# Selecting from mercury-doped crystals by maximum gap near the Fermi level

Using r2SCAN in the unnamed code, candidates from 13 mercury-doped crystals are calculated one after another to find a maximum gap near the Fermi level of 3.1 eV, within 0.1 eV. From earlier calculations, the distances to the site's neighbours of the candidates are as follows.

| candidate | crystal structure | defect | mean distance to neighbours (Å) |
|---|---|---|---|
| ScTlS2 | P6_3/mmc | Hg-doped, cell of 32 atoms | 3.1923 |
| InAgS2 | Fdd2 | Hg-doped, −1% biaxial strain in the (110) plane, cell of 32 atoms | 2.6199 |
| ZnSe | zinc blende | Hg-doped, cell of 54 atoms | 2.6257 |
| Zn4SeS3 | R3m | Hg-doped, cell of 32 atoms | 2.5204 |
| LiNbO3 | R-3 | Hg-doped, cell of 40 atoms | 2.4488 |
| SrAlGaS4 | P4/nbm | Hg-doped, cell of 28 atoms | 2.5010 |
| Zn2Cd2SeS3 | R3m | Hg-doped, cell of 48 atoms | 2.5418 |
| AlGaIn2Sb3As | Cm | Hg-doped, cell of 32 atoms | 2.7392 |
| Ga2S3 | Cc | Hg-doped, cell of 40 atoms | 2.5309 |
| AlAgSe2 | I2_12_12_1 | Hg-doped, −1.5% biaxial strain in the (100) plane, cell of 32 atoms | 2.8179 |
| Al3InO6 | R3 | Hg-doped, cell of 40 atoms | 2.2394 |
| K2Ag2SiGeO6 | C2 | Hg-doped, cell of 36 atoms | 2.3213 |
| ZnAg2I4 | Pmn2_1 | Hg-doped, cell of 28 atoms | 2.8339 |

For mercury-doped crystals, earlier results point to a link: a larger distance to the site's neighbours usually comes with a smaller maximum gap near the Fermi level. The search uses this as a guide.

For Hg-doped ScTlS2, the first candidate, the maximum gap near the Fermi level comes out as 1.1 eV.

The value lies below the target, so the search turns to a smaller distance to the site's neighbours and takes Hg-doped InAgS2, at 2.6199 Å. This gives 0.6 eV.

Moving away from the target, the result for Hg-doped InAgS2 goes against the rule of thumb, and the distance to the site's neighbours is evidently not all that counts. The search goes on. With the result too low, Hg-doped Al3InO6 is chosen for its smaller distance to the site's neighbours of 2.2394 Å. It yields 3.1 eV.

Its value matches the target of 3.1 eV within the tolerance, so the search ends here.